This search covers 13 films with (110) faces that contain nitrogen. The target density of states near the Fermi level is 0.42 states/eV per atom, within 0.02 states/eV per atom. Candidates are calculated one after the other with PBEsol in Quantum ESPRESSO 7.5. For each candidate, earlier calculations provide the mean nearest-neighbour distance. These values are listed below.

```
candidate      crystal structure   film  mean nearest-neighbour distance (Å)
ZrHfN2(110)               P4/mmm  6.8 Å                                 2.20
HfTiN2(110)               P4/mmm  6.6 Å                                 2.12
Ti2N(110)               I4_1/amd  7.3 Å                                 1.99
ZrNbCN(110)               P4/mmm  6.7 Å                                 2.18
TiVN2(110)                P4/mmm  6.2 Å                                 2.00
Hf5C2N3(110)              I4/mmm  9.1 Å                                 2.18
YSc4N5(110)               I4/mmm  6.9 Å                                 2.19
TiMoN(110)                  Imma  7.4 Å                                 1.98
ZrTi2CN2(110)               I4mm  4.4 Å                                 2.08
HfTiNbN3(110)               I4mm  4.4 Å                                 2.11
ScN(110)               rock salt  4.7 Å                                 2.18
TiN(110)               rock salt  7.4 Å                                 2.01
HfTiCrN3(110)               I4mm  4.3 Å                                 2.03
```

Earlier results for films with (110) faces that contain nitrogen show a trend. Those with a larger mean nearest-neighbour distance mostly have a lower density of states near the Fermi level. This guides the choice of candidates. The search starts with HfTiNbN3(110). Result: 0.50 states/eV per atom. The result is too high. Next is a crystal with a larger mean nearest-neighbour distance: HfTiN2(110), with 2.12 Å. It gives 0.42 states/eV per atom. This crystal meets the target. The search is complete.